The question was at which pressure the density of RbLuAsI (R3m) reached 6.51 g/cm³, within 0.03 g/cm³. We answered it with PBEsol calculations in the unnamed plane-wave code. The answer had to come from runs at 0, 1, 2 and 4 GPa. Those were the only settings allowed.

The search began at 1 GPa, which gave 6.03 g/cm³. Pressure raises the density. The value so far was too low, so this fixed the side to search. We ran 2 GPa and obtained 6.20 g/cm³. A straight line through the last two runs reached the target at about 3.8 GPa. The nearest available setting was 4 GPa. It gave 6.50 g/cm³. This lay within the tolerance of the target, so we stopped.